For Hf3GeO8 (Cmmm), the pressure is sought at which the volume per atom comes to 10.42 Å³, with a tolerance of 0.02 Å³. Each run uses PET-OMat-S as implemented in UPET 0.3.1. The available runs are restricted to the settings 0, 3, 6, 9 and 12 GPa.

A first calculation at 0 GPa gives 10.56 Å³. As the current value is too high and pressure lowers the volume per atom, the search moves to 6 GPa. The result there is 10.30 Å³. The last two results, joined by a straight line, reach the target at roughly 3.2 GPa. At 3 GPa, the nearest available setting, the result is 10.43 Å³. The value is within the tolerance of the target, so the search stops here, after three runs in total.